Here are 11 crystals of two elements. We want one whose density comes to 6.5 g/cm³, within 0.2 g/cm³. Candidates are calculated one after another with r2SCAN in VASP.

For every candidate, the mean atomic mass is already known:

```
candidate     structure  mean atomic mass (u)
BaPb3        Cu3Au type                 189.7
TiCu            WC type                  55.7
SnS2               Pbcn                  60.9
LiCu2            P6/mmm                  44.7
Co2P       antifluorite                  49.6
NiF3               R-3c                  28.9
NbV           CsCl type                  71.9
Mo3Ge             Pm-3n                  90.1
Zr2Ag            I4/mmm                  96.8
NbAg               Pmma                 100.4
SnAs        zinc blende                  96.8
```

In earlier results for crystals of two elements, those with a higher mean atomic mass mostly had a higher density. This rule shapes which candidate comes next.

First up is BaPb3, with a result of 9.5 g/cm³.

This is above the target. A candidate with a lower mean atomic mass should help, and NbAg has one, at 100.4 u. Its result is 9.6 g/cm³.

With NbAg, the value went the wrong way. The mean atomic mass clearly does not tell the whole story. We continue. With the value too high, NiF3 is chosen next for its lower mean atomic mass of 28.9 u. The calculation returns 4.5 g/cm³.

By a linear estimate, the target sits at a mean atomic mass of about 56.9 u. The best match left is TiCu, whose mean atomic mass is 55.7 u. The calculation gives 6.5 g/cm³.

That result is close enough to the target of 6.5 g/cm³. The search ends with this crystal.